## Tuning the electron affinity of SiC (wurtzite) by thickness of a hydrogen-capped film with (10-10) faces

For SiC (wurtzite), the thickness of a hydrogen-capped film with (10-10) faces is sought that gives an electron affinity of 2.16 eV, with a tolerance of 0.02 eV. All runs use r2SCAN in GPAW. The protocol allows calculations at 8, 10.7, 13.3 and 16 Å and at no intermediate or further settings.

Run 1, at 8 Å, gives 1.76 eV.

Since the result at the extreme setting was already too low, the search continues on the one remaining side with 10.7 Å, which gives 1.97 eV.

Right direction, insufficient step. Next run at 13.3 Å: 2.09 eV.

The step went in the right direction but not far enough, so the next run is at 16 Å, further on. It gives 2.17 eV.

This meets the target of 2.16 eV within the tolerance, and the search stops here.

For reference, the complete set of runs is given below in the order of execution.

```
thickness (Å)  electron affinity (eV)
8                                1.76
10.7                             1.97
13.3                             2.09
16                               2.17
```